The question for this part of the work was at what pressure the density of MgGeN2 (R3m) comes to 4.530 g/cm³, within 0.030 g/cm³. We answered it with PBEsol+D3(BJ) calculations in SIESTA. The calculations could only be carried out at 0, 5, 10 and 15 GPa, so the answer has to be read from these settings.

At 5 GPa, the first calculation returned 4.482 g/cm³. The value obtained so far was too low, and since pressure raises the density, the search moved to 15 GPa, which gave 4.741 g/cm³.

Since the results at 5 GPa and 15 GPa bracket the target, the next run was placed at 10 GPa, in between, and gave 4.616 g/cm³. With the neighbouring settings 5 GPa and 10 GPa bracketing the target of 4.530 g/cm³ but neither result within the tolerance, the search concluded without success. Of the two, 5 GPa came nearest, at 4.482 g/cm³. Linear interpolation between them gives an estimate of about 6.8 GPa.